The question is which biaxial strain in the (111) plane brings the volume per atom of ScAl3 (Cu3Au type) to 17.28 Å³, within 0.03 Å³. Calculations with PET-OMat-S in UPET answer it. Runs are possible only at 0, +0.8, +1.6 and +2.4 %.

At +0.8 %, the first result is 17.49 Å³. So far the result is too high. Since stretching a crystal usually gives it more volume, the next setting is 0 %. It gave 17.30 Å³. This matches the target within the tolerance. The search ends here.